**Which biaxial strain in the (010) plane yields the wanted density for VReMo2S8 (Imm2)**

The density of VReMo2S8 (Imm2) should come to 5.644 g/cm³, within 0.020 g/cm³. The biaxial strain in the (010) plane that achieves this is sought with r2SCAN+D3(BJ) in VASP. The available settings are -2.4, -1.2, 0, +1.2 and +2.4 %, and nothing in between can be run.

At +1.2 %, the first result is 5.312 g/cm³. Because stretching a crystal usually lowers its density, a value that is too low calls for a move toward 0 %. There the result is 5.416 g/cm³.

From the last two runs, a linear estimate gives roughly -2.6 %. -2.4 % is the nearest setting on offer, and it yields 5.631 g/cm³. This lies within the tolerance. Done in three runs.